# A crystal with a target longitudinal speed of sound among crystals that contain titanium

The question is which of 11 crystals that contain titanium has a longitudinal speed of sound of 4.3 km/s, within 0.1 km/s. The longitudinal speed of sound is calculated with PET-OMat-S in UPET 0.3.1, one candidate at a time. The mean atomic mass of each candidate is already known and is listed below.

| candidate | structure | mean atomic mass (u) |
|---|---|---|
| Ti3SiC4 | P-43m | 27.47 |
| Ti3Al2Cu | P2/m | 43.52 |
| Ti3Al3Ru2 | Pmm2 | 53.34 |
| TiTaW2 | Cmm2 | 149.12 |
| Ti2NiMo | P4/mmm | 62.59 |
| TiTa2NbO8 | Pmmm | 52.56 |
| TiCoNiSi6 | I4mm | 37.11 |
| TiTaCu2 | Pmmm | 88.98 |
| Ti2AlCu | Pmmm | 46.57 |
| TiMnCo4Sn2 | P4/mmm | 71.99 |
| Ti3NbN4 | P4/mmm | 36.57 |

For crystals that contain titanium, earlier results show a lower longitudinal speed of sound mostly in those with a higher mean atomic mass. The search follows this.

1. I started with Ti3Al2Cu. Its longitudinal speed of sound comes out as 6.1 km/s.
2. Since the value is too high, the next choice is TiTaCu2, whose mean atomic mass is higher at 88.98 u. The result is 4.4 km/s.

This crystal is the one being sought, so the search ends after two runs.